Target: mean nearest-neighbour distance of Al2Ga2Sb3As (R3m) at 2.5689 Å ± 0.0005 Å. Variable: strain along [0001] under uniaxial stress. Method PBEsol, program unnamed. Runs are available only at -2.25, -1.5, -0.75 and 0 %.

First run at 0 % gives 2.5757 Å. Because stretching a crystal usually moves its atoms apart, a value that is too high calls for a step toward −1.5 %. Run at −1.5 %: 2.5690 Å. This is within the tolerance around the target of 2.5689 Å, so the search ends here after two runs.